## A target elastic constant C44 among crystals of space group R-3m that contain selenium

The question is which of 12 crystals of space group R-3m that contain selenium has an elastic constant C44 of 14 GPa, within 1 GPa. The elastic constant C44 is calculated with rVV10 in the unnamed code, one candidate at a time. Previously calculated values of the mean nearest-neighbour distance are shown below. Each row is one candidate.

| candidate | mean nearest-neighbour distance (Å) |
|---|---|
| MgGa2Se4 | 2.460 |
| Ga2Te2Se | 2.796 |
| Ga2TeSe2 | 2.654 |
| Sc2Te2Se | 2.857 |
| Sc2TeSe2 | 2.725 |
| Sb2Te2Se | 3.047 |
| La2SeCl2F2 | 2.714 |
| PbAs2Te2Se2 | 2.918 |
| Ge4TeSe3 | 2.636 |
| Bi2Te2Se | 3.112 |
| As2Te2Se | 2.867 |
| Sb2TeSe2 | 2.941 |

For crystals of space group R-3m that contain selenium, earlier data link mean nearest-neighbour distance and elastic constant C44. A larger mean nearest-neighbour distance mostly comes with a higher elastic constant C44. The search follows this link. The search starts with Bi2Te2Se. The result is 23 GPa. The last result is too high. A smaller mean nearest-neighbour distance should help, so PbAs2Te2Se2 (2.918 Å) is calculated. It gives 27 GPa. PbAs2Te2Se2 did not follow the tendency. Its result is further from the target. The mean nearest-neighbour distance is not the whole story, and the search goes on. As the value was too high, I moved to Ge4TeSe3, whose mean nearest-neighbour distance of 2.636 Å is smaller. It gave 12 GPa. The last two results, joined by a straight line, suggest a mean nearest-neighbour distance of about 2.674 Å. Ga2TeSe2 is nearest among those left, at 2.654 Å. It gives 3 GPa. This goes against the rule of thumb. Ga2TeSe2 moved the result away from the target. Factors other than the mean nearest-neighbour distance play a part. To raise the result, we select Sc2Te2Se, with a larger mean nearest-neighbour distance of 2.857 Å. Its value is 14 GPa. This crystal is the one that was searched for.